**CdSn2O3 (C2/m): choosing the strain along [010] under uniaxial stress to obtain a given volume per atom**

For CdSn2O3 (C2/m), the aim is a volume per atom of 17.840 Å³, within 0.020 Å³, and the quantity to be varied is the strain along [010] under uniaxial stress. The calculations were carried out at the PET-OMAD-S level in UPET. Calculations are, however, available only at -2.4, -1.2, 0, +1.2 and +2.4 %, so the answer must be drawn from these settings alone.

The first run, at 0 %, gives 17.618 Å³. +1.2 % is the setting taken next. The reasoning is straightforward: the value is at present too low, and stretching a crystal usually gives it more volume. At +1.2 % the calculation gives 17.732 Å³. A straight line through the last two runs reaches the target at about +2.3 %. The nearest available setting is +2.4 %, which gives 17.844 Å³. The result lies within the tolerance, so no further runs are needed.